### Value of the biaxial strain in the (0001) plane for a chosen strain normal to the plane in SiC (R3m)

At which biaxial strain in the (0001) plane does the strain normal to the plane of SiC (R3m) reach -0.348 %, within 0.030 %? PBEsol calculations in the unnamed plane-wave code answer this. Calculations are available only at the following settings: -1.6, -0.8, +0.8 and +1.6 %.

The first run, at +0.8 %, gives -0.168 %. The value so far is too high. Since a crystal that is stretched in a plane usually gets thinner across it, the next run uses +1.6 %, which gives -0.331 %. The target of -0.348 % is thus met within the tolerance, and the search stops here.